## Search over pressure for a chosen density of Ni3PdGe4 (Pm)

The density of Ni3PdGe4 (Pm) depends on the pressure. The aim is a value of 8.35 g/cm³, within 0.02 g/cm³. The runs use PBE in SIESTA. Calculations are available only at 0, 1.5, 3, 4.5 and 6 GPa.

The first run is at 0 GPa. It gives 8.16 g/cm³.

A result that is too low calls for a change of setting. The change is chosen because pressure raises the density. 3 GPa is taken next. It yields 8.35 g/cm³. This is within the tolerance. The search ends here.